### Looking through crystals of four elements for a given minimum direct gap

Among 13 crystals of four elements, which one reaches a minimum direct gap of 3.18 eV within 0.20 eV? The minimum direct gap is calculated for a single candidate at a time, using G0W0@PBEsol in VASP 6.6.1. The geometries were not relaxed in this step, but earlier with PBEsol. The mean atomic mass needs no new calculation. The values for all candidates are these:

```
candidate    structure  mean atomic mass (u)
ZrHfTi2O8         Pmm2                 41.12
AlInSbP           Pmm2                 73.63
AlInAsP           P3m1                 61.92
ZrTi2GeO8         Cmm2                 32.30
AlGa2InAs4          Pm                 72.62
Al3BAs2P2         P3m1                 37.94
KScHf2O6          Amm2                 53.70
AlInCu2O4         P2/m                 41.61
BaCaZr2O6       P4/mmm                 45.59
Al2GaAsP2        I-4m2                 43.43
Al2Ga2SbAs3       Fmm2                 67.49
Zn2SiSnO6           R3                 37.35
LaTaN2O           Fmmm                 72.77
```

To choose the next candidate, we rely on a trend seen in earlier results for crystals of four elements: a higher mean atomic mass mostly comes with a smaller minimum direct gap.

1. We start with AlInCu2O4, which gives 2.37 eV.
2. To bring the result up, we choose ZrTi2GeO8, whose mean atomic mass is lower at 32.30 u. The calculation gives 3.19 eV.

This is the crystal we were looking for, and the search ends here.